**ZrHf3S8 (single layer): finding the share of S replaced by Se for a given ionisation energy**

Task: determine the share of S replaced by Se for which the ionisation energy of ZrHf3S8 (single layer) equals 6.546 eV to within 0.020 eV, using PBE0@PBE calculations in GPAW. All structures were first relaxed using r2SCAN. Only 0, 12.5, 62.5, 75 and 100 % may be used as settings for the runs.

A first calculation at 0 % yields 7.319 eV. The first run, at the outermost setting, gave a value that is too high. With that, the search can only move in one direction. Next comes 62.5 %, with a result of 6.613 eV. The last step went the right way but not far enough, so we go on to 75 %. It gives 6.559 eV. That is close enough to the target, so we stop here.